### Finding the biaxial strain in the (001) plane at which Rb2Se (antifluorite) reaches a wanted minimum direct gap

Using GPAW with HSE06@PBE, we search for the biaxial strain in the (001) plane at which the minimum direct gap of Rb2Se (antifluorite) equals 2.896 eV, allowing 0.008 eV. All structures had been relaxed with r2SCAN before these calculations. Runs can be performed at -1.2, 0, +1.2 and +2.4 %, but not at any intermediate setting.

Starting at -1.2 %, we obtain 2.995 eV.

The first run used an end setting of the range and gave a value that is too high, so only settings on one side remain. We therefore continue with +1.2 %, which gives 2.898 eV.

This lies within the tolerance, which completes the search.